The task is to find the pressure at which the density of YSc2N3 (Immm) reaches 4.998 g/cm³, within 0.010 g/cm³. We answer this with PBE calculations in VASP. The available settings are 0, 2, 4, 6 and 8 GPa. Calculations at any other setting cannot be requested.

At 4 GPa, the first calculation gives 4.941 g/cm³. The current value is too low. Since pressure raises the density, the next setting has to lie on the side that corrects this, which is 8 GPa. It gives 5.039 g/cm³.

A linear estimate based on the last two runs points to about 6.3 GPa. At 6 GPa, the closest setting available, we obtain 4.991 g/cm³. This meets the target within the tolerance, and the search is complete after three runs.